# Finding the biaxial strain in its plane that gives GaInTeSe (single layer) the wanted film height

For GaInTeSe (single layer), I look for the biaxial strain in its plane that brings the film height to 5.253 Å, with a tolerance of 0.007 Å. Each run is a PBEsol calculation in Quantum ESPRESSO. The settings at which I am able to carry out runs are -1.2, 0, +1.2 and +2.4 %.

The first run, at +2.4 %, gives 5.110 Å. Since I began at an extreme setting and the value was too low, every remaining candidate lies on one side of it. I therefore move to 0 % and obtain 5.205 Å. From the last two runs, a straight line suggests about -1.2 %. I take -1.2 %, the nearest available setting, which gives 5.255 Å. That meets the tolerance, and the search is complete.